Calculations with PBEsol in VASP determine the biaxial strain in the (0001) plane at which the Fermi velocity of MoP (WC type) comes to 5.2 ×10⁵ m/s, within 0.1 ×10⁵ m/s. Runs can be performed at 0, +1.2, +2.4 and +3.6 % and at no other setting.

A first run at 0 % yields 6.3 ×10⁵ m/s. The first run used an extreme setting and gave a value that is too high, which leaves settings on one side only. The next is +2.4 %, giving 5.6 ×10⁵ m/s.

By a straight line through the last two results, the target lies at about +3.8 %. Run at the nearest setting, +3.6 %: 5.2 ×10⁵ m/s. The target 5.2 ×10⁵ m/s is met within the tolerance, which ends the search after three runs.